**Search for a target minimum direct gap among crystals of space group C2/m that contain nitrogen**

Among 10 crystals of space group C2/m that contain nitrogen, a crystal with a minimum direct gap of 2.7 eV, within 0.1 eV, is sought. Candidates are calculated one after another with PBEsol, using VASP. The following table gives, for each candidate, the mean nearest-neighbour distance taken from earlier calculations.

```
candidate  mean nearest-neighbour distance (Å)
YSc4InN6                                 2.225
GaAl3N4                                  1.903
YScInN3                                  2.269
YScIn2N4                                 2.291
TaNO                                     1.947
ZrRuN2                                   2.136
Y3Ga4N7                                  2.113
Bi4BrNO4                                 2.310
ZnH8Br2N4                                1.298
Ga3AlN4                                  2.065
```

For crystals of space group C2/m that contain nitrogen, the minimum direct gap is mostly smaller where the mean nearest-neighbour distance is larger, according to earlier results. This relation informs the selection.

The first candidate is ZrRuN2, with a calculated minimum direct gap of 0.5 eV. As the value is too low, a candidate with a smaller mean nearest-neighbour distance is selected, namely ZnH8Br2N4, with 1.298 Å. Its result is 4.3 eV. The result lies above the target. Moving to a larger mean nearest-neighbour distance, the next candidate is GaAl3N4 (1.903 Å), which gives 2.7 eV. The result matches the target of 2.7 eV within the tolerance, so this crystal is the one sought, found after three runs.